**Determination of the share of O replaced by F at which ZrO2 (P4_2/mnm) attains a prescribed distance to the site's neighbours**

For ZrO2 (P4_2/mnm), the share of O replaced by F is sought at which the distance to the site's neighbours equals 2.1164 Å within a tolerance of 0.0090 Å. The calculations are done with SevenNet-0+D3(BJ) in SevenNet. Runs are possible at 0, 6.25, 12.5 and 25 %, and at no intermediate or other setting.

A first run is made at 6.25 %. It gives 2.3056 Å. The value is too high, but the direction in which to move is not yet known. A second run is therefore made at 0 %, giving 2.1216 Å. The result agrees with the target of 2.1164 Å within the tolerance, so the search is complete after two runs.